### Which of the crystals that contain selenium has the wanted quasiparticle mass enhancement?

We search 12 crystals that contain selenium for a quasiparticle mass enhancement of 1.283, within 0.020, calculating one candidate after another with PBEsol+DMFT as implemented in w2dynamics 1.1.5 on the bands of Quantum ESPRESSO 7.5. All calculations start from structures that had already been relaxed with r2SCAN. The DMFT results are for the paramagnetic state at 600 K. From earlier calculations, we have the following values of maximum instantaneous d-shell moment for the candidates.

```
candidate                   max. instantaneous moment of a d shell (μB)
Zr2V2SeS7 (Cm)                                                    1.930
VSe (WC type)                                                     2.045
Ti5Se4 (I4/m)                                                     1.651
BaTiSe3 (cubic perovskite)                                        1.486
RuSe4 (C2/m)                                                      1.373
RuSe2 (rutile)                                                    1.466
TiSe2 (rutile)                                                    1.498
Pd3Se2 (R32)                                                      0.828
PdTeSe (P3m1)                                                     0.873
TiSe (WC type)                                                    1.619
Ti5SeS3 (Cm)                                                      1.636
BaPdSe3 (P6_3/mmc)                                                0.881
```

Earlier results for crystals that contain selenium show that those with a larger maximum instantaneous d-shell moment mostly have a larger quasiparticle mass enhancement, which helps guide the choice here.

The search opens with Ti5SeS3, and its quasiparticle mass enhancement is 1.251. Too low, so a larger maximum instantaneous d-shell moment is called for. The next choice is Zr2V2SeS7, at 1.930 μB, and it yields 1.909. The last two results, joined by a straight line, suggest a maximum instantaneous d-shell moment of about 1.650 μB. The closest remaining match is Ti5Se4, with 1.651 μB, giving 1.280. This crystal fits the target of 1.283, which ends the search.